Crystals of space group C2/m screened by effective hole mass

Starting from 12 crystals of space group C2/m, candidates were calculated one by one with PBE+D3(BJ) in VASP 6.6.1 to find one with an effective hole mass of 0.297 mₑ, within 0.040 mₑ.

Earlier calculations had already given the band gap for every candidate, as shown in the following table.

| candidate | band gap (eV) |
|---|---|
| ZrSn2S6 | 0.461 |
| Cd3Bi2S2Cl8 | 2.737 |
| MoSeS | 0.753 |
| PtSn3S8 | 0.960 |
| CdSbSe3 | 0.428 |
| CaMg2Cl6 | 5.103 |
| Zr4Hf3SnS16 | 0.430 |
| Hg6Si2O7 | 1.321 |
| PSeS | 0.363 |
| HfPt2SnS8 | 0.590 |
| W2TeSe3 | 0.733 |
| WTeS | 0.711 |

In earlier results for crystals of space group C2/m, those with a larger band gap mostly also had a larger effective hole mass, and this trend guided the search.

1. The first calculation, for Cd3Bi2S2Cl8, gave an effective hole mass of 1.765 mₑ.
2. Being too high, this pointed to a crystal with a smaller band gap. The choice was PSeS, with 0.363 eV, and it gave 0.271 mₑ.

With this, the crystal matching 0.297 mₑ had been found, after two runs.